Tuning the lattice parameter c of AlB3N4 (Pmm2) through the pressure

The aim is to find the pressure at which the lattice parameter c of AlB3N4 (Pmm2) equals 4.7039 Å to within 0.0004 Å. I use PBE+D3(BJ) calculations carried out with VASP. Only the settings 0, 0.5, 1, 1.5 and 2 GPa could be computed, so the answer has to be chosen from among them.

The initial run at 0 GPa gives a value of 4.7047 Å. At this point my result was too high. It is known that pressure usually shortens the lattice parameters, so the next setting I chose was 1 GPa, and it yielded 4.7004 Å.

The target lies between the results at 0 GPa and 1 GPa, so I run at 0.5 GPa next. This gives 4.7025 Å. The search ended without a match. Between the adjacent settings 0 GPa and 0.5 GPa, the result passes through 4.7039 Å, but neither run falls within the tolerance. Of the two, 0 GPa comes closest with 4.7047 Å. Interpolating linearly, I estimate that the target corresponds to about 0.18 GPa.